# Shear strain between [0001] and [1-100] as a control parameter for the minimum direct gap of Ga6AsP5 (P3m1)

This section describes a search for the shear strain between [0001] and [1-100] that brings the minimum direct gap of Ga6AsP5 (P3m1) to 1.414 eV, with a tolerance of 0.004 eV. All runs use r2SCAN in the unnamed code. Only the settings 0, +2.25, +4.5 and +6.75 % are available for runs.

Starting at 0 %, the first result is 1.420 eV. With the first run made at a limit of the range and its value too high, settings on only one side are left for consideration. +2.25 % is selected next. The result is 1.402 eV. No setting meets the tolerance. The target of 1.414 eV lies between the results for the neighbouring settings 0 % and +2.25 %, but neither result is close enough. The closest is 0 %, with 1.420 eV. A straight line between the two results reaches the target at about +0.8 %.